Among 11 films with (0001) faces, we search for one with a work function of 3.816 eV within 0.050 eV. Candidates are computed one by one using PBEsol in VASP 6.6.1. Earlier calculations give the mean nearest-neighbour distance of each candidate, as listed below.

| candidate | crystal structure | film | mean nearest-neighbour distance (Å) |
|---|---|---|---|
| Ta2Co9Mo(0001) | R-3m | 6.1 Å | 2.46 |
| TaCo3(0001) | R-3m | 16.4 Å | 2.46 |
| Sc2Cd3Ag3(0001) | – | 10 Å, Ag at the surface | 2.86 |
| Pb(0001) | hcp | 11.9 Å | 3.39 |
| Ag(0001) | – | 12 Å, Ag at the surface | 2.86 |
| Ni3Sn(0001) | P6_3/mmc | 6.3 Å | 2.53 |
| Ru(0001) | hcp | 4.3 Å | 2.51 |
| CuRh(0001) | – | 8 Å, Rh at the surface | 2.52 |
| Ti3Nb2(0001) | – | 12 Å, Nb at the surface | 2.87 |
| La2Al3Au3(0001) | – | 9 Å, Au at the surface | 2.80 |
| ReW3(0001) | R-3m | 5.4 Å | 2.56 |

Guided by earlier results for films with (0001) faces, in which a larger mean nearest-neighbour distance mostly accompanies a smaller work function, the search picks candidates accordingly.

The calculation for CuRh(0001) comes first and returns 5.588 eV. A larger mean nearest-neighbour distance is needed, and Pb(0001) (3.39 Å) is calculated next, returning 3.796 eV. Since this agrees with the target of 3.816 eV, the search ends with this crystal.